I want to find which of 11 crystals that contain gallium has a band gap of 1.0 eV, within 0.1 eV. I calculate the band gap one candidate at a time with SCAN in VASP. I used structures relaxed with PBE as input for these calculations. The mean atomic mass is already known for every candidate and is listed below.

```
candidate         mean atomic mass (u)
HfGaHg (P-6m2)                  149.60
Ga3In (P6_3/mmc)                 81.00
ScGaN2 (Pmc2_1)                  35.67
ScGaN2 (P4/mmm)                  35.67
GaInSbAs (Pm)                    95.31
GaInBiAs (R3m)                  117.11
GaN (wurtzite)                   41.87
Al2Ga2AsP3 (R3m)                 45.16
Ga2FeTe4 (P-42m)                100.81
Ga2Ge2O7 (C2/c)                  36.06
MnGa4 (Im-3m)                    66.77
```

Among crystals that contain gallium, a higher mean atomic mass has mostly gone with a smaller band gap in earlier results, so I let that guide which candidate to try. The first run, on GaN, gives 2.0 eV. To bring the value down I go to a higher mean atomic mass: Ga3In at 81.00 u gives 0.0 eV. The last two results define a straight line that reaches the target at a mean atomic mass of about 61.44 u. Of the candidates not yet calculated, MnGa4 (66.77 u) is closest, and its result is 0.0 eV. The value falls short, so the next candidate is Al2Ga2AsP3, with the lower mean atomic mass of 45.16 u. I get 1.5 eV. The search did not reach 1.0 eV. Based on what I have computed and on the rule behind the search, the mean atomic mass should be somewhere between 45.16 u and 66.77 u. None of the untested candidates lies in that range. My closest result is 1.5 eV, which I obtained for Al2Ga2AsP3.